The question is which of 10 crystals of space group P-6m2 has a density of 4.140 g/cm³, within 0.500 g/cm³. Candidates were calculated one after another with PBEsol using the unnamed code.

For all candidates, the mean atomic mass is known in advance, as listed below.

| candidate | mean atomic mass (u) |
|---|---|
| TaP | 106.0 |
| WN | 98.9 |
| SiGe | 50.4 |
| TiS | 40.0 |
| InSe | 96.9 |
| SrAlSi | 47.6 |
| Na | 23.0 |
| C | 12.0 |
| Cd3Ge2 | 96.5 |
| Pt | 195.1 |

Among crystals of space group P-6m2, a higher mean atomic mass has been found in earlier results to go mostly with a higher density, and the choice of candidates was guided accordingly. The calculation for Na, taken first, gave 1.050 g/cm³. A crystal with a higher mean atomic mass was needed after this low value, and SrAlSi, at 47.6 u, was calculated, giving 3.276 g/cm³. By a linear estimate from the two latest results, the target corresponds to a mean atomic mass of about 57.1 u. The closest remaining candidate, SiGe at 50.4 u, yielded 3.935 g/cm³. This crystal was therefore identified as the one sought, after three runs.